Among 12 films that contain chlorine, the one with an electron affinity of 3.66 eV, within 0.10 eV, was sought. The electron affinity was calculated for one candidate at a time with PBE in GPAW.

The following table gives the band gap of the candidates, taken from earlier calculations.

| candidate | crystal structure | film | band gap (eV) |
|---|---|---|---|
| BiSeCl(001) | Pnma | 15.6 Å | 1.6 |
| NaAgBrCl(11-20) | R3m | 8.3 Å | 2.4 |
| Na3ICl2(10-10) | P-3m1 | 11.0 Å | 3.1 |
| K2BrCl(110) | P4/mmm | 9.8 Å | 4.6 |
| KCl(110) | rock salt | 11.3 Å | 4.3 |
| PbClF(11-20) | P6_3/mmc | 6.4 Å | 3.3 |
| BaHCl(100) | P4/nmm | 8.8 Å | 3.7 |
| K2PdCl6(111) | Fm-3m | 5.7 Å | 1.5 |
| BaBrCl(100) | P4/nmm | 7.4 Å | 4.7 |
| NaLiCl2(110) | – | 8 Å, Li at the surface | 4.5 |
| BaClF(100) | P4/nmm | 6.6 Å | 4.7 |
| CsNaCl2(11-20) | R-3m | 4.4 Å | 4.5 |

The selection was guided by earlier results for films that contain chlorine, in which a larger band gap is mostly accompanied by a smaller electron affinity.

The first candidate is BaBrCl(100), whose electron affinity was calculated as 2.37 eV. As the value fell short of the target, PbClF(11-20), whose band gap is smaller at 3.3 eV, was calculated next and gave 2.87 eV. A crystal with a smaller band gap was needed after this low value, and NaAgBrCl(11-20), at 2.4 eV, was calculated, giving 3.30 eV. By a linear estimate from the two latest results, the target corresponds to a band gap of about 1.6 eV. The closest remaining candidate, BiSeCl(001) at 1.6 eV, yielded 4.40 eV. The search was concluded without a match. On the basis of the results obtained and the rule by which the search was guided, the sought crystal would be expected to have a band gap between 1.6 eV and 2.4 eV, but none of the remaining untried candidates falls in that range. The closest value found was that of NaAgBrCl(11-20), at 3.30 eV.